In this part I wanted to find out which of 14 films that contain gallium has an electron affinity of 4.02 eV, within 0.07 eV. I calculated the electron affinity for one candidate at a time with PBE+D4 in CP2K 2026.2. For the geometry of each crystal I used structures relaxed earlier with PBE. Earlier calculations give the band gap for every candidate. I list them below.

\begin{tabular}{lrrr}
\hline
candidate & crystal structure & film & band gap (eV) \\
\hline
AlGaO3(001) & C2/m & 16.8 Å & 1.399 \\
AlGa4P5(100) & Imm2 & 3.9 Å & 2.052 \\
Al4GaP5(11-20) & R3m & 5.8 Å & 0.444 \\
Ga2SbP(11-20) & R3m & 6.2 Å & 0.179 \\
CsRbGa2S4(100) & C2 & 7.1 Å & 2.752 \\
GaCuAsBr(11-20) & R3m & 4.1 Å & 1.724 \\
AlGaPN(11-20) & R3m & 3.5 Å & 0.737 \\
Ga5As2P3(100) & I-4m2 & 4.0 Å & 1.752 \\
GaCuAsCl(010) & Cc & 7.9 Å & 1.184 \\
Ga2InAsP2(100) & Imm2 & 4.0 Å & 1.804 \\
AlGa2As3(11-20) & P3m1 & 10.2 Å & 0.861 \\
AlGa3SbAs3(11-20) & P3m1 & 6.2 Å & 0.640 \\
GaBPN(11-20) & R3m & 6.4 Å & 1.254 \\
Ga2O3(100) & C2/m & 18.2 Å & 1.961 \\
\hline
\end{tabular}

Since earlier results for films that contain gallium show that a larger band gap mostly means a smaller electron affinity, I used the band gap to decide where to look next.

I started with AlGa3SbAs3(11-20), which gave 4.37 eV. The value was too high. I therefore picked AlGa2As3(11-20), with a larger band gap of 0.861 eV, and got 4.06 eV. That meets the target of 4.02 eV within the tolerance, so this is the crystal I wanted, found after two runs.